## Finding the right pressure for a chosen minimum direct gap in ZnO (wurtzite)

The task is to find the pressure at which ZnO (wurtzite) has a minimum direct gap of 0.817 eV, within 0.008 eV, using PBEsol calculations in FLEUR. These values rest on structures that had already been relaxed with a different method, PBE. Here the choice is restricted: a run can be set up at 0, 5, 10 and 20 GPa, but nowhere else.

At 5 GPa, the starting point, the result is 0.697 eV.

That is too low, and one run does not show which way to go, so a second run is made at 20 GPa. It gives 0.814 eV.

With that, the target of 0.817 eV is met within the tolerance after two runs.